# Biaxial strain in the (010) plane needed for a given band gap in W3MoSe2S6 (Imm2)

The question here is at which biaxial strain in the (010) plane the band gap of W3MoSe2S6 (Imm2) reaches 1.00 eV, within 0.01 eV. It is answered with MS2 calculations in VASP 6.6.1. The crystal structures used here had been relaxed beforehand with PBE+D3(BJ). Calculations for this entry are available only at -2, -1, 0, +1 and +2 %.

The opening run is made at +2 % and comes out at 0.53 eV.

The opening run sat at the end of the available range and fell short of the target. Only one direction is left to try, so 0 % follows, with a result of 0.89 eV.

Taking a straight line through the previous two runs, the target falls at about −0.6 %, and the closest setting that can be used, −1 %, produces 0.96 eV.

By a linear estimate from the last two runs, the target should lie near −1.6 %. Using the closest available setting, −2 %, gives 0.99 eV.

The result lies within the allowed deviation from the target, so the search ends after four runs.